The following question is considered: at which shear strain between [001] and [100] is a mean nearest-neighbour distance of 1.902 Å obtained for VO2 (P4_2/mnm), within 0.001 Å? It is answered by calculations with PBEsol in VASP. The settings open to calculation are restricted to 0, +1.5, +3 and +4.5 %.

The starting point is 0 %, for which 1.907 Å is found. A value that is too high was obtained in the first run, which used the end point of the range of settings. The remaining settings all lie on one side of it, and +3 % is taken next. It gives 1.897 Å. If the last two runs are joined by a straight line, the target is reached at about +1.5 %. The nearest setting that can be used is +1.5 %, where the value is 1.902 Å. The tolerance is thereby met, and no further runs are needed.